## Biaxial strain in the (001) plane needed for a given density in ZnSiO3 (Ibam)

Target for ZnSiO3 (Ibam): density of 3.202 g/cm³, tolerance 0.010 g/cm³. The setting varied is biaxial strain in the (001) plane. Calculations use PBEsol in GPAW. We can compute at -1.5, 0, +1.5 and +3 %, and at no setting in between.

The starting run, at +1.5 %, yields 3.263 g/cm³. As stretching a crystal usually lowers its density, a value that is too high calls for a step toward +3 %. That run gives 3.206 g/cm³. This result is close enough to 3.202 g/cm³, and the search ends.